Selection of crystals of space group P-6m2 with a given c-axis phonon-limited resistivity at 300 K

This section looks for a c-axis phonon-limited resistivity at 300 K of 98 μΩ cm, to within 6 μΩ cm, among 14 crystals of space group P-6m2. The c-axis phonon-limited resistivity at 300 K of each candidate is computed separately with PBEsol in the unnamed plane-wave code. The Drude plasma energy of each candidate, known from earlier calculations, is listed below.

```
candidate	Drude plasma energy (eV)
Nb2SiC	3.3
Mo2GeC	4.1
Mo2SiC	4.0
CuRh3	6.3
ZrNbN2	4.3
Nb2WCN2	2.6
Nb2VCN2	3.7
Ta2WCN2	2.3
SrCdSi	3.1
TiGa2Ag	3.9
Ru5Mo	7.2
Ag2AuSn	8.3
Ta2P3	3.2
Mo2AlC	4.4
```

Among crystals of space group P-6m2, a higher Drude plasma energy has mostly gone with a lower c-axis phonon-limited resistivity at 300 K in earlier results, and the search uses this as a guide. For the first candidate, ZrNbN2, the c-axis phonon-limited resistivity at 300 K comes out as 16 μΩ cm. This is too low, so a crystal with a lower Drude plasma energy is next: SrCdSi, with a Drude plasma energy of 3.1 eV. It gives 83 μΩ cm. A straight line through the last two results puts the target at a Drude plasma energy of about 2.8 eV. Of the remaining candidates, Nb2WCN2 comes nearest (2.6 eV) and gives 174 μΩ cm. For the target of 98 μΩ cm, the computed values and the search rule place the required Drude plasma energy between 2.6 eV and 3.1 eV. No remaining candidate has Drude plasma energy in this range, so the search was stopped after three runs. The nearest value obtained was 83 μΩ cm, for SrCdSi.